This section searches 15 crystals with the rock-salt structure for one whose lattice parameter a is 5.9399 Å, within 0.0700 Å. Each candidate is calculated separately with PBE in Quantum ESPRESSO. For each candidate, the mean atomic mass is known in advance. The values are:

| candidate | mean atomic mass (u) |
|---|---|
| SnS | 75.38 |
| AsTe | 101.26 |
| GaP | 50.35 |
| HfC | 95.25 |
| BiS | 120.52 |
| PdC | 59.22 |
| NbAs | 83.91 |
| YBi | 148.94 |
| SnSb | 120.23 |
| SnAs | 96.82 |
| AlP | 28.98 |
| GeS | 52.34 |
| TiAs | 61.39 |
| BN | 12.41 |
| ScAs | 59.94 |

Earlier results for crystals with the rock-salt structure show that a higher mean atomic mass mostly goes with a larger lattice parameter a. This tendency guided the choice of candidates.

The search begins with HfC, which gives 4.6523 Å. This result is too low, so a crystal with a higher mean atomic mass is taken next: YBi, with 148.94 u. It gives 6.3261 Å. A linear estimate based on the two most recent results suggests a mean atomic mass near 136.55 u. Calculated next is BiS, the nearest remaining at 120.52 u, giving 5.9439 Å. Its value lies within the tolerance, and it is thus the crystal sought.